Lattice parameter a of Ga2SeS (single layer) as a function of share of Se replaced by Te

Question: at which share of Se replaced by Te does the lattice parameter a of Ga2SeS (single layer) reach 3.7234 Å, within 0.0080 Å? The answer is obtained from PBEsol calculations in GPAW. Calculations are available only at 0, 25, 50, 75 and 100 %.

The search begins at 0 % with a result of 3.6814 Å. The value from the first run, taken at the outermost setting, was too low. This left one side of the range open, and 50 % was tried next, with the result 3.7574 Å. A straight line through the last two runs reaches the target at about 28 %. The nearest available setting is 25 %, which gives 3.7188 Å. This meets the target within the tolerance. No further runs were made.